Sought is the one among 13 crystals of three elements whose effective hole mass equals 2.32 mₑ within 0.08 mₑ. Each candidate is calculated in turn with PW91 using GPAW.

Earlier calculations give the following values of band gap for the candidates.

| candidate | structure | band gap (eV) |
|---|---|---|
| Al2AsP | R3m | 1.43 |
| Ga4As3P | Pc | 0.40 |
| GaBP2 | P3m1 | 0.34 |
| BaMgS2 | R-3m | 1.99 |
| Al3SbAs2 | I-4m2 | 1.11 |
| KTaO3 | R-3 | 4.47 |
| HfSnO4 | Cmmm | 2.21 |
| Zn3CdO4 | Amm2 | 0.37 |
| LiCuCl2 | R-3m | 1.78 |
| Ga4As3P | P3m1 | 0.37 |
| HfGeO4 | Cmmm | 1.45 |
| GaInP2 | R3m | 0.50 |
| LiPSe2 | Cc | 0.82 |

For crystals of three elements, earlier results point to a trend: a larger band gap mostly comes with a larger effective hole mass. The choice of candidates follows it. The first candidate is Ga4As3P (Pc), with an effective hole mass of 0.07 mₑ. The next candidate, KTaO3, has a larger band gap (4.47 eV), as the last result was too low. It gives 2.29 mₑ. With this crystal found, the search is complete after two runs.